# Selection from crystals with the rock-salt structure by lattice parameter a

Among 11 crystals with the rock-salt structure, one with a lattice parameter a of 5.140 Å to within 0.090 Å was sought. Candidates were calculated one at a time with HSE06 in the unnamed code.

The mean atomic mass is already known for every candidate and is listed below.

```
candidate  mean atomic mass (u)
GaN                          42
TaP                         106
PbS                         120
TaN                          97
MgO                          20
BaS                          85
GaP                          50
TaAs                        128
PbTe                        167
ZnO                          41
LaS                          85
```

For crystals with the rock-salt structure, earlier results indicate that the lattice parameter a is mostly larger where the mean atomic mass is higher. This relation was used to choose candidates.

Calculation starts with GaN, which gives 4.209 Å. Since the value falls short, a candidate with a higher mean atomic mass comes next. That is BaS (85 u), which gives 6.408 Å. Joining the last two results by a straight line gives an estimated mean atomic mass of about 60 u, and GaP, with 50 u, is the closest candidate left. Its result is 5.114 Å. Because this result lies within the tolerance, this crystal is the one sought, identified after three runs.